We are given 14 sheets that contain sulfur and wish to find one whose electron affinity lies within 0.050 eV of 5.599 eV. The electron affinity is computed for a single candidate at a time, with LDA in Quantum ESPRESSO 7.5.

The table below gives the mean nearest-neighbour distance of each candidate, taken from earlier calculations.

| candidate | form | mean nearest-neighbour distance (Å) |
|---|---|---|
| WMoS4 | single layer | 2.38 |
| SiS2 | 3 layers | 2.29 |
| PtSeS | single layer | 2.41 |
| Bi2S3 | single layer | 2.75 |
| ZrSeS | 4 layers | 2.57 |
| TaVPbS6 | single layer | 2.40 |
| ZrS2 | 2 layers | 2.53 |
| Zr2Se3S | single layer | 2.59 |
| MoTeS | 2 layers | 2.50 |
| MoS2 | 3 layers | 2.38 |
| WS2 | 3 layers | 2.39 |
| HfS2 | parallel, S over S | 2.50 |
| ZrHfS4 | single layer | 2.52 |
| Hf4SeS7 | single layer | 2.52 |

For sheets that contain sulfur, earlier results indicate that the electron affinity is mostly larger where the mean nearest-neighbour distance is larger. We let this steer the search.

Take PtSeS first. Its calculated electron affinity is 4.639 eV.

The result is below the target. The next candidate should have a larger mean nearest-neighbour distance, and ZrSeS, at 2.57 Å, gives 5.515 eV.

A linear estimate from the last two results points to a mean nearest-neighbour distance of roughly 2.59 Å. Among those not yet tried, Zr2Se3S lies nearest with 2.59 Å, and we obtain 5.498 eV.

The result for Zr2Se3S moved away from the target, against the rule of thumb, so the mean nearest-neighbour distance is not all that counts. The search goes on. To bring the value up, we move to Bi2S3, whose mean nearest-neighbour distance of 2.75 Å is larger. Its result is 5.557 eV.

This is the crystal that meets the target of 5.599 eV, and we stop after four runs.